Thickness of a film with (010) faces as a route to a target surface energy in TiWSi4 (Amm2)

The aim is to find the thickness of a film with (010) faces at which TiWSi4 (Amm2) has a surface energy of 2.15 J/m², within 0.01 J/m². Each run is a PET-OMAD-S calculation in UPET. Runs can only be done at 5, 6.7, 8.4 and 10 Å.

The first setting is 8.4 Å, and it gives 2.06 J/m². Too low so far. To learn the direction, a second run is made at 10 Å, giving 2.04 J/m². The last step took the value further from the target. The next run is at 6.7 Å, on the other side, and gives 2.07 J/m². The target is still ahead in the same direction. The next run is at 5 Å. It gives 2.15 J/m². This is within the tolerance. The search is complete.